### Adjusting share of As replaced by Sb to reach a target lattice parameter b in Al4As3P (Pmm2)

The aim is to find the share of As replaced by Sb that brings the lattice parameter b of Al4As3P (Pmm2) to 8.4964 Å, within a tolerance of 0.0300 Å. The calculations are carried out with PBEsol in VASP 6.6.1. Only the settings 0, 33.3, 66.7 and 100 % were available for the calculations.

The first run, at 33.3 %, gave 8.1354 Å. As the value is too low and the direction is not yet known, a second point was calculated at 66.7 %. The result was 8.2961 Å. The target was approached but not reached. The next run was therefore made further along, at 100 %, and it gave 8.4844 Å. This result falls within the accepted tolerance around the target of 8.4964 Å. No further setting was tested.